Tuning the band gap of Al4InSb4P (I-4) by thickness of a film with (100) faces

We search for the thickness of a film with (100) faces that brings the band gap of Al4InSb4P (I-4) to 0.90 eV ± 0.01 eV, using HSE06 in VASP. The geometries come from a prior relaxation with r2SCAN. Calculations are available only at 4.8, 9.6, 14.4 and 19.2 Å.

We start at 14.4 Å and obtain 0.92 eV.
This is too high, and one run does not show which way to go. A second run at 4.8 Å gives 0.00 eV.
The results at 4.8 Å and 14.4 Å bracket the target. A run at 9.6 Å, in between, yields 0.90 eV.
This meets the target within the tolerance, which ends the search.